Among 13 crystals that contain indium, I wanted one with a mean nearest-neighbour distance of 2.89 Å, to within 0.04 Å. The mean nearest-neighbour distance was calculated with HISS in the unnamed code for one candidate at a time.

This table gives the mean atomic mass of each candidate, known before the search.

```json
[
  {"candidate": "In2Rh", "structure": "antifluorite", "mean atomic mass (u)": 110.85},
  {"candidate": "Al3InN4", "structure": "Pmm2", "mean atomic mass (u)": 31.47},
  {"candidate": "Sc2Ga2InN5", "structure": "C2/m", "mean atomic mass (u)": 41.42},
  {"candidate": "GaIn3N4", "structure": "P-43m", "mean atomic mass (u)": 58.78},
  {"candidate": "AlInBSb3", "structure": "Imm2", "mean atomic mass (u)": 86.32},
  {"candidate": "AlIn3N4", "structure": "P-43m", "mean atomic mass (u)": 53.43},
  {"candidate": "In2Cu2SnSb", "structure": "P-4m2", "mean atomic mass (u)": 99.53},
  {"candidate": "InBi", "structure": "zinc blende", "mean atomic mass (u)": 161.90},
  {"candidate": "In2Ag2SnSb", "structure": "P-4m2", "mean atomic mass (u)": 114.31},
  {"candidate": "AgInTe2", "structure": "I-42d", "mean atomic mass (u)": 119.47},
  {"candidate": "Y3InO", "structure": "Pm-3m", "mean atomic mass (u)": 79.51},
  {"candidate": "Ti2In", "structure": "P6_3/mmc", "mean atomic mass (u)": 70.18},
  {"candidate": "MgGaInO4", "structure": "R3m", "mean atomic mass (u)": 38.98}
]
```

I chose the next candidate using a trend from earlier results for crystals that contain indium: where the mean atomic mass is higher, the mean nearest-neighbour distance is mostly larger as well.

I began with Al3InN4 and got 1.91 Å. To bring the value up I chose AgInTe2, with a higher mean atomic mass (119.47 u). It gives 2.79 Å. That is too low, so next is a crystal with a higher mean atomic mass: InBi, with 161.90 u. It gives 2.90 Å. That is close enough to 2.89 Å, so the search ends with this crystal.